Using HSE03 in VASP 6.6.1, we search 11 films with (110) faces for one with an ionisation energy of 5.0 eV, allowing a deviation of 0.1 eV. Candidates are calculated one at a time. Note the two steps: the structures were relaxed with r2SCAN, and the properties were calculated afterwards with a different method. Earlier calculations give the band gap for every candidate, as shown in the following table.

```
candidate	crystal structure	film	band gap (eV)
BSb(110)	zinc blende	7.4 Å	0.7
CuInS2(110)	I-42d	3.9 Å	2.3
TlPbI3(110)	Cmcm	4.4 Å	2.2
BAs(110)	zinc blende	15.2 Å	0.8
ZrSnS4(110)	Imma	10.3 Å	1.8
Si2GeC(110)	I-42d	3.5 Å	1.1
Ga3AsN2(110)	Cmc2_1	10.3 Å	1.9
ZrCoBi(110)	half-Heusler	4.4 Å	0.6
Sn4PbSe5(110)	I4/mmm	9.0 Å	0.6
ZnSnSb2(110)	I-42d	4.5 Å	0.9
AlP(110)	zinc blende	9.7 Å	1.6
```

The choice of candidate is guided by earlier results for films with (110) faces, in which a larger band gap mostly came with a higher ionisation energy.

The search starts with CuInS2(110), which gives 5.9 eV. Since the result is above the target, we look for a smaller band gap. AlP(110), at 1.6 eV, gives 6.1 eV. Against the rule of thumb, AlP(110) took us further from the target. The band gap is clearly not the only factor, so the search continues. Since the result is above the target, we look for a smaller band gap. BAs(110), at 0.8 eV, gives 5.4 eV. The value lies above the target. We therefore choose a crystal with a smaller band gap, namely ZrCoBi(110) (0.6 eV), which gives 4.0 eV. The linear estimate from the last two results is a band gap of about 0.7 eV. The closest remaining candidate is BSb(110), with 0.7 eV, and it yields 5.1 eV. This result meets the tolerance, so this crystal is the one we wanted.